Finding the strain along [110] under uniaxial stress that gives SiC (zinc blende) a chosen uniaxial stress

At which strain along [110] under uniaxial stress does the uniaxial stress of SiC (zinc blende) come to 5.08 GPa, within 0.70 GPa? We determine this with EDIP in LAMMPS. Only the settings -2, -1, +1 and +2 % are open to calculation.

At +2 %, the first run yields 7.20 GPa. So far the result is too high, and more stretching needs more tensile stress. The search therefore continues with -1 % and obtains -3.97 GPa. From a linear estimate through the last two runs, the target lies at about +1.4 %. The closest setting we can use is +1 %, which gives 3.72 GPa. No available setting meets the target. The neighbours +1 % and +2 % bracket 5.08 GPa, yet both miss it by more than the tolerance. +1 % comes closest, at 3.72 GPa, and linear interpolation places the target near +1.4 %.